### The share of Se replaced by S at which Se (P3_221) reaches a target density

The density of Se (P3_221) is calculated at several values of share of Se replaced by S with PBE+D3(BJ) in GPAW, until it reaches 3.424 g/cm³ to within 0.200 g/cm³. Calculations are available only at 0, 33.3, 66.7 and 100 %.

The initial calculation, at 0 %, returns 5.420 g/cm³.

With the first result too high at an end of the range, only one side of the settings was left to try. Setting 66.7 % came next and yielded 3.406 g/cm³.

This lies within the tolerance, so the search ends here.